We determine at what pressure the phonon-limited resistivity at 300 K of ScSb (rock salt) comes to 14.4 μΩ cm within a tolerance of 0.1 μΩ cm. The calculations are carried out with PBEsol in the unnamed code. The setup permits computations at 0, 1.5, 3 and 6 GPa, and no further settings are included in the series.

A first calculation at 6 GPa gives a value of 12.7 μΩ cm.

With the first run placed at the outermost setting and its result below the target, every remaining candidate lies on one side. The next step is 1.5 GPa, and it gives 14.4 μΩ cm.

This lies within the tolerance around the target of 14.4 μΩ cm, so the search ends here after two runs.